### Matching a target effective hole mass within a set of crystals that contain cadmium

Which of 13 crystals that contain cadmium has an effective hole mass of 0.355 mₑ, within 0.030 mₑ? To answer this, we run rSCAN calculations in VASP, one candidate at a time. We first relax all structures with r2SCAN and then carry out the calculations on them.

From earlier calculations, I already know the band gap of every candidate:

```
candidate            band gap (eV)
In2CdSeS3 (P1)                1.78
Mg3Zn2Cd3Se8 (Pm)             1.75
ZnBeCd3Te4Se (C222)           1.36
ZnCd5SeS5 (P31m)              1.54
Cd4Hg2Te4SeS (C2)             0.43
Mg3Zn2Cd3Te8 (Pm)             1.60
MgZnCd3Te4Se (C222)           1.40
CaZn6CdS8 (P-42m)             2.44
CdPb2Te3 (P-3m1)              0.33
In2CdSe2S2 (C2)               1.62
CaBe6CdS8 (P-42m)             3.40
La2CdNiO6 (R-3)               1.48
MgCd5SeS5 (P31m)              1.80
```

Earlier results for crystals that contain cadmium show that those with a larger band gap mostly have a larger effective hole mass. I use this to guide the choice.

1. We start with MgCd5SeS5, whose effective hole mass comes out at 0.465 mₑ.
2. With the result above the target, we turn to a smaller band gap. The candidate Mg3Zn2Cd3Te8 has a band gap of 1.60 eV and gives 0.342 mₑ.

The search stops here, after two runs, because this crystal meets the target closely enough.